This page records a search among 11 crystals that contain gallium for an effective hole mass of 0.08 mₑ, within 0.01 mₑ. Each candidate is calculated in turn with PBE+D3 in GPAW 26.7.0. All structures had been relaxed beforehand, with PBE. The band gap of each candidate, known from earlier calculations, is listed in the table below.

```
candidate,band gap (eV)
AlGaIn6P8 (P1),0.8
AlGa3In2P6 (C2),1.4
GaCuSeS (Cc),0.4
Ga4In4As3P5 (Cm),0.3
AlGa3In2AsP5 (P1),1.1
AlGa3In2As5P (P1),0.3
AlGaTlP3 (Imm2),0.7
Al3Ga2As2P3 (Cm),1.5
Al4GaInAs4P2 (Pmm2),1.4
Ga3InP4 (Pm),0.9
Ga3InN4 (Pm),0.9
```

Previous calculations on crystals that contain gallium mostly show a larger effective hole mass for those with a larger band gap. The search was guided accordingly.

The search is started with AlGa3In2AsP5. Its effective hole mass is found to be 0.18 mₑ. With the result above the target, GaCuSeS is calculated next, as its band gap of 0.4 eV is smaller. This yields 0.21 mₑ. Against the rule of thumb, GaCuSeS led further from the target, which shows that more than the band gap matters. The search is continued nonetheless. Since the value is too high, a smaller band gap is looked for. Ga4In4As3P5 (0.3 eV) is chosen and gives 0.07 mₑ. With this, the sought crystal is found, and no further candidates were calculated.